Among 12 crystals that contain gallium, one with a minimum direct gap of 2.4 eV, within 0.1 eV, is sought. The minimum direct gap is calculated for one candidate after another with LDA (VWN) in FLEUR. All calculations were performed on structures relaxed with PBEsol. Each candidate is listed below with its mean atomic mass, known in advance.

```
candidate          mean atomic mass (u)
Al2GaN3 (P3m1)                     27.6
GaInN2 (P-4m2)                     53.1
Ga2TeS2 (I4_1md)                   66.2
AlGa2P3 (P3m1)                     43.2
Ga3AlN4 (P3m1)                     36.5
ScGaCu2O4 (P-3m1)                  38.2
ScGaN2 (R-3m)                      35.7
InGaZnO4 (R3m)                     44.8
ScAl2GaN4 (R3m)                    28.1
GaInP2 (P-4m2)                     61.6
GaAlN2 (R-3m)                      31.2
YAl2GaN4 (P-42m)                   33.6
```

Among crystals that contain gallium, a smaller minimum direct gap is mostly seen where the mean atomic mass is higher, according to earlier results. This guides the selection. For GaAlN2, taken first, the minimum direct gap is found to be 2.7 eV. The value lies above the target. The next candidate, ScGaN2, has a higher mean atomic mass (35.7 u) and yields 2.8 eV. With ScGaN2, the search moves away from the target despite the rule of thumb, indicating that the mean atomic mass is not all that counts. Further candidates are considered. Since the target has been exceeded, AlGa2P3 is chosen for its higher mean atomic mass of 43.2 u, and it gives 1.8 eV. Linear estimation from the last two results gives a mean atomic mass of about 38.7 u. The nearest remaining candidate, ScGaCu2O4 (38.2 u), is calculated and gives 1.5 eV. The value obtained for ScGaCu2O4 does not follow the expected tendency and moves away from the target. The mean atomic mass alone is thus not decisive, and the search proceeds. As the value is too low, Ga3AlN4 is calculated next, its mean atomic mass being lower at 36.5 u. The result is 2.4 eV. A value of 2.4 eV is obtained for Ga3AlN4, which meets the target. In total, five runs were made.